Finding a crystal with a given volume per atom among crystals that contain strontium

The search covers 11 crystals that contain strontium. The goal is a volume per atom within 0.4 Å³ of 13.0 Å³, computed with r2SCAN in VASP 6.6.1 for one candidate after another.

The mean atomic mass of each candidate is known in advance and given below.

```
candidate	structure	mean atomic mass (u)
BaSrMn2O6	P-3m1	43.1
Sr2Pd3Pt	R-3m	114.9
SrPbO3	cubic perovskite	68.6
SrCaN	P2/c	47.2
SrAl2Ge2	P-3m1	57.4
Sr2RuSnO6	Fm-3m	49.1
BaSrSb2O6	Cm	56.4
Sr2CaRuO6	I4/m	41.2
SrPd2P2	I4/mmm	72.5
Ba2SrV3O9	P-3m1	43.9
SrCaZr2O6	Fm-3m	40.6
```

In earlier results on crystals that contain strontium, the volume per atom was mostly larger for those with a higher mean atomic mass. This trend guides the choice.

The first calculation, for Ba2SrV3O9, gives a volume per atom of 11.9 Å³. The value is too low. Moving to a higher mean atomic mass, we take Sr2RuSnO6, whose mean atomic mass is 49.1 u, and obtain 12.9 Å³. That matches the target of 13.0 Å³, and the search among the crystals stops here.